## Screening sheets that contain tellurium by ionisation energy

The goal is an ionisation energy of 4.9 eV, within 0.1 eV. The candidates are 11 sheets that contain tellurium. We calculate them one after the other with LDA, using VASP 6.6.1. Earlier calculations provide one more number per candidate, the band gap. See the table.

| candidate | form | band gap (eV) |
|---|---|---|
| BiSbTeSe2 | single layer | 0.82 |
| In2TeSe | 2 layers | 0.77 |
| BiSb3Te6 | single layer | 0.71 |
| Sb4Te3S3 | single layer | 0.58 |
| WTe2 | single layer | 1.24 |
| Sc2GeTe4 | single layer | 0.65 |
| Sc2SnTe4 | single layer | 0.36 |
| Sb2TeSe2 | turned 180°, Se over Te | 0.38 |
| Ga3TeSeS | single layer | 1.72 |
| Sb2Te3 | 2 layers | 0.32 |
| SnBi2Te4 | single layer | 0.68 |

This rule holds for sheets that contain tellurium in earlier results: if the band gap is larger, the ionisation energy is mostly higher too. It guides the search.

1. For BiSbTeSe2, the first candidate, the ionisation energy is 5.8 eV.
2. The result is too high, so we go to a smaller band gap. The next candidate is Sb2Te3 (band gap 0.32 eV). We get 4.9 eV.

This value is close enough to 4.9 eV. We have found our crystal.